# Search among films with (11-20) faces for a given ionisation energy

The 11 candidates are films with (11-20) faces, and the aim is an ionisation energy of 5.26 eV within 0.07 eV. Calculations use r2SCAN in the unnamed plane-wave code, one candidate per run. Prior to these calculations, all structures had been relaxed with LDA.

The candidates and their band gap, taken from earlier calculations:

```
candidate	crystal structure	film	band gap (eV)
Ga5AsP2N2(11-20)	R3m	5.4 Å	1.020
Al2InBSb4(11-20)	R3m	10.5 Å	0.497
Ga2AsP(11-20)	R3m	7.8 Å	1.302
In4As3N(11-20)	R3m	8.1 Å	0.885
Hg2AsI(11-20)	R3m	8.9 Å	1.545
MgSiO3(11-20)	R-3	4.7 Å	4.635
MgSnN2(11-20)	R3m	10.1 Å	0.478
MgSnTeS(11-20)	R3m	6.1 Å	1.706
SiGe3(11-20)	R3m	9.8 Å, H-capped	1.257
In2S3(11-20)	R-3	6.5 Å	2.162
Zr2SN2(11-20)	P6_3/mmc	3.6 Å	1.323
```

The choice was guided by earlier results for films with (11-20) faces: where the band gap is larger, the ionisation energy is mostly higher as well.

1. A first calculation, for SiGe3(11-20), gives 4.55 eV.
2. Below target, so the next candidate has a larger band gap: In2S3(11-20) at 2.162 eV, giving 6.55 eV.
3. A straight line through the last two results puts the target at a band gap of about 1.578 eV. Of those left, Hg2AsI(11-20) comes nearest (1.545 eV) and gives 5.28 eV.

This crystal meets the target. The search was completed in three runs.